At what share of Hf replaced by Ti does the mean nearest-neighbour distance of Hf3Si2 (P4/mbm) reach 2.523 Å, within 0.006 Å? Calculations with r2SCAN in VASP answer the question. The calculations could be run only at 0, 16.7, 50, 83.3 and 100 %.

At 50 %, the first calculation yields 2.563 Å. Too high, then. One point alone does not reveal the direction, so the next run is at 16.7 %. It returns 2.596 Å.

By a linear estimate, the target lies near 90 %. The next run uses the closest setting, 83.3 %. It returns 2.527 Å. This meets the target closely enough, and the search ends.